Calculations with r2SCAN in the unnamed code are used to find out at which pressure the shortest interatomic distance of ZnSnP2 (chalcopyrite) equals 2.343 Å, within 0.005 Å. Only the following settings are available for runs: -2, -1, 0, 1.8, 4.2, 9, 18, 45 and 60 GPa.

At 0 GPa, the starting point, the result is 2.380 Å. Because pressure usually brings the atoms closer together, a result that is too high points toward 18 GPa. Running at 18 GPa, we obtain 2.232 Å. From a straight line through the last two points we estimate 4.5 GPa. The closest setting available is 4.2 GPa, giving 2.334 Å. We now know the target lies between 0 GPa and 4.2 GPa. So we choose 1.8 GPa and obtain 2.359 Å. We are left with two neighbouring settings, 1.8 GPa and 4.2 GPa, whose results bracket the target of 2.343 Å without either falling within the tolerance. The closer result belongs to 4.2 GPa: 2.334 Å. A straight line through both results meets the target at about 3.3 GPa.